This search concerned the biaxial strain in the (0001) plane needed for GaInN2 (R-3m) to reach a volume per atom of 10.5 Å³, within 0.1 Å³. The volume per atom was calculated with PBEsol, using SIESTA 5.4.2. Runs were possible at -3.6, -2.4, -1.2 and 0 % and at no intermediate or further settings.

The search began at 0 %, which gave 11.2 Å³. Because stretching a crystal usually gives it more volume, and the value obtained so far was too high, the appropriate next setting was −2.4 %. It gave 10.8 Å³. A straight line through the last two runs reached the target at about −4.2 %. The nearest available setting was −3.6 %, which gave 10.6 Å³. This was within the tolerance, and the search ended there.